We seek the biaxial strain in the (001) plane at which the mean nearest-neighbour distance of FePt (P4/mmm) equals 2.6340 Å to within 0.0005 Å. The calculations use PET-OMat-S as implemented in UPET. Runs are limited to -0.8, 0, +0.8 and +1.6 %, and no intermediate settings are available.

The initial calculation at 0 % yields 2.6314 Å. Because this is below the target and one run cannot show the trend, a second run at +1.6 % is needed. It yields 2.6238 Å. A linear estimate from the last two results places the target near -0.55 %. We therefore run at -0.8 %, the closest available setting, and obtain 2.6338 Å. The result is within the tolerance of the target value, so no further runs are needed.

The table below gives the complete set of runs described here, in chronological order.

| strain (%) | mean nearest-neighbour distance (Å) |
|---|---|
| 0 | 2.6314 |
| 1.6 | 2.6238 |
| -0.8 | 2.6338 |